The aim is a crystal among 8 crystals of space group P2/m that contain silver whose mean nearest-neighbour distance is 2.734 Å, within 0.010 Å. The mean nearest-neighbour distance is obtained with PBEsol in VASP for one candidate after another. Below, each candidate is listed with its known mean atomic mass.

```
candidate   mean atomic mass (u)
Ag3RhSn4                     113
Al3CuAg                       50
ScAg2SbS4                     64
AlAgSb4O12                    45
MgAgHBr2                      59
Ta3Ag                        163
ScAg2AsS4                     58
ScAg2BiS4                     75
```

Earlier data on crystals of space group P2/m that contain silver show that the mean nearest-neighbour distance is mostly larger where the mean atomic mass is higher. This holds for crystals of space group P2/m that contain silver and directs the search. The search starts with ScAg2AsS4, which gives 2.599 Å. The target lies above this value, so ScAg2BiS4, at a higher mean atomic mass of 75 u, is calculated next: 2.664 Å. Since the value is below the target, Ag3RhSn4 is chosen for its higher mean atomic mass of 113 u. Its result is 2.721 Å. This is too low, so a crystal with a higher mean atomic mass is next: Ta3Ag, at 163 u. It gives 2.731 Å. Ta3Ag yields 2.731 Å and ends the search after four runs.